Which of the crystals that contain aluminium has the wanted shear modulus?

Which of 11 crystals that contain aluminium has a shear modulus of 87.16 GPa, within 6.00 GPa? I calculate the shear modulus with PBEsol in VASP 6.6.1, one candidate at a time. Earlier calculations give the volume per atom of each candidate, listed in the table below.

```
candidate            volume per atom (Å³)
TaAlRu2 (Heusler)                    14.4
AlW (Cmmm)                           15.1
AlIn2Sb3 (P3m1)                      32.8
AlGa2N3 (P-3m1)                       9.0
NbAlO4 (C2/c)                         9.4
ScAl2GaN4 (P2/m)                      9.3
Al5RhMo2 (P4/mmm)                    14.7
Al2InSbAs2 (Imm2)                    26.4
Al4As3P (Pm-3m)                      17.6
MgZn2Al3Sb3Te3 (Cm)                  29.5
Sc2Al2GaN5 (R-3m)                     9.7
```

For crystals that contain aluminium, earlier results suggest that the shear modulus is mostly lower where the volume per atom is larger. I let this guide the search. My first calculation is for Al2InSbAs2, and it gives 31.04 GPa. That is too low, so I turn to a crystal with a smaller volume per atom: Al4As3P, whose volume per atom is 17.6 Å³. It gives 31.97 GPa. Too low, so the next candidate should have a smaller volume per atom. I pick Sc2Al2GaN5, with 9.7 Å³, which gives 161.48 GPa. A linear estimate based on the last two results points to a volume per atom of about 14.2 Å³. With 14.4 Å³, TaAlRu2 is the closest candidate left. It gives 141.87 GPa. That is too high, so I turn to a crystal with a larger volume per atom: AlW, whose volume per atom is 15.1 Å³. It gives 84.06 GPa. This is the crystal I was looking for, so the search ends here.